### Matching a set Young's modulus within crystals of space group Pmn2_1

This entry identifies which of 9 crystals of space group Pmn2_1 has a Young's modulus of 178.14 GPa, within 7.00 GPa. It calculates the Young's modulus for one candidate at a time with PBEsol in the unnamed plane-wave code.

Earlier calculations give the volume per atom of each candidate, as the following table lists.

| candidate | volume per atom (Å³) |
|---|---|
| GaInS2 | 21.35 |
| B2PN | 8.55 |
| Ca2Cl3F | 20.70 |
| RuTeSe | 20.22 |
| GdYSc2O6 | 12.18 |
| HgSO4 | 12.84 |
| TiPtSiGe | 15.71 |
| Li2CdSiO4 | 10.96 |
| NiPtSi2 | 13.44 |

In earlier results for crystals of space group Pmn2_1, the Young's modulus is mostly lower when the volume per atom is larger. The candidates are chosen with this in mind. The first result, for Ca2Cl3F, is 45.67 GPa. Too low. A candidate with a smaller volume per atom follows, namely TiPtSiGe at 15.71 Å³, and yields 174.68 GPa. The search ends here, after two runs, with this crystal as the answer.